# Density of Ta2VMoP4 (Pm) as a function of strain along [010] under uniaxial stress

Calculations with PET-OMAD-S in UPET 0.3.1 determine the strain along [010] under uniaxial stress at which the density of Ta2VMoP4 (Pm) comes to 8.815 g/cm³, within 0.009 g/cm³. The available settings are limited to -2, -1, 0, +1 and +2 %.

The first run, at 0 %, gives 8.911 g/cm³.

It is known that stretching a crystal usually lowers its density. The value so far being too high, +2 % was chosen next and gave 8.819 g/cm³.

The target of 8.815 g/cm³ is met within the tolerance, and the search is complete.